This memo reports a search for the strain along [0001] under uniaxial stress at which NbMo7N8 (P3m1) has a volume per atom of 9.98 Å³, to within 0.01 Å³. All runs use PBEsol in SIESTA 5.4.2. Only the following settings can be checked: -3, -2, -1 and 0 %.

Starting at -3 % yields 9.88 Å³. At this stage the value is too low. Given that stretching a crystal usually gives it more volume, -2 % is the setting to try. It returns 9.91 Å³.

Drawing a straight line through the last two results puts the target near +0.3 %. At 0 %, the nearest setting available, the result is 9.98 Å³. That is within tolerance of the target, so the search stops here.